The uniaxial stress of CaO (rock salt) was to be brought to -1.74 GPa, within 0.30 GPa, by choosing the strain along [110] under uniaxial stress. Each run used r2SCAN+D3(BJ) in the unnamed plane-wave code. Runs were possible only at -1.6, -0.8, +0.8 and +1.6 %.

The first run, at -1.6 %, gave -3.32 GPa.

It is known that more stretching needs more tensile stress. Because the current value was too low, -0.8 % was chosen next. It gave -1.64 GPa.

The result fell inside the tolerance, so no further runs were made. The search took two runs.

Interpolated between runs, the setting for exactly -1.74 GPa was about -0.848 %.